The question addressed by these r2SCAN calculations in VASP is at which pressure the lattice parameter c of HfO2 (P4_2/nmc) equals 5.1130 Å, within a tolerance of 0.0040 Å. Runs can be performed at 0, 2.5, 5 and 7.5 GPa, and at no settings in between.

At 0 GPa, the first calculation gives a value of 5.1733 Å. At this point the result is too high. It is known that pressure usually shortens the lattice parameters. This points the search toward 2.5 GPa, where the value is 5.1429 Å. From the last two runs, a linear estimate puts the target at about 5.0 GPa. The closest setting available is 5 GPa, and there the result is 5.1139 Å. That value is close enough to the target of 5.1130 Å, and no further runs are needed.